We're looking among 14 crystals that contain gallium for one with a formation energy of -1.10 eV/atom, to within 0.01 eV/atom. We work through them one by one, using PBE+D3(BJ) in the unnamed plane-wave code.

For each candidate, the mean nearest-neighbour distance is already known from earlier calculations, as shown in the table.

\begin{tabular}{lrr}
\hline
candidate & structure & mean nearest-neighbour distance (Å) \\
\hline
GaS & zinc blende & 2.52 \\
GaTlS2 & P-6m2 & 2.48 \\
GaSe & R3m & 2.46 \\
Ga8Se7S & Cm & 2.44 \\
Ga4TeSeS2 & P3m1 & 2.44 \\
Ga6TeSe2S3 & Cm & 2.43 \\
GaBiTe4 & P2/m & 2.92 \\
Ga8Te2SeS5 & P3m1 & 2.43 \\
GaIn3Se2S2 & P3m1 & 2.56 \\
Li3Al2GaS6 & C2 & 2.32 \\
Li2Ga2TeSe3 & P3m1 & 2.48 \\
Ga2In2Te3S & R3m & 2.65 \\
AlGaTeSe2 & R3m & 2.60 \\
Ga4TeSe3 & P3m1 & 2.49 \\
\hline
\end{tabular}

Looking at earlier results for crystals that contain gallium, we see that a larger mean nearest-neighbour distance usually comes with a higher formation energy. That tells us where to look.

Our first calculation is for Ga4TeSe3, and it gives -0.48 eV/atom. The value being too high, the search turns to Li3Al2GaS6, which has a smaller mean nearest-neighbour distance (2.32 Å). Its calculated value is -1.10 eV/atom. That matches the target of -1.10 eV/atom within the tolerance, so this crystal is the one we wanted.